BN (P-6m2): choosing the biaxial strain in the (0001) plane to reach a target minimum direct gap

Using rev-vdW-DF2 in VASP 6.6.1, we look for the biaxial strain in the (0001) plane at which the minimum direct gap of BN (P-6m2) equals 4.469 eV to within 0.010 eV. We can run the calculation at -1.6, -0.8, 0, +0.8 and +1.6 %, and at no other setting.

At 0 %, the first calculation gives 4.409 eV. The result lies below the target, but a single run says nothing about the direction. A second run at −0.8 % gives 4.474 eV. Since this is within the tolerance, we stop here. Interpolation between the runs puts exactly 4.469 eV at roughly −0.738 %.